### Target volume per atom of LiAlO2 (R-3m) and the pressure that yields it

The aim is to find the pressure that brings the volume per atom of LiAlO2 (R-3m) to 8.008 Å³, within 0.010 Å³. We answer this with PBE in CP2K. The available settings are limited to 0, 1.5, 3 and 4.5 GPa.

A first run at 0 GPa gives a value of 8.261 Å³. So far the result is too high. From physics, pressure lowers the volume per atom. This points to 3 GPa, and the run gives 8.087 Å³. A straight line through the last two runs reaches the target at about 4.4 GPa. The nearest available setting is 4.5 GPa, which gives 8.006 Å³. With 8.006 Å³ at 4.5 GPa, the target of 8.008 Å³ is met.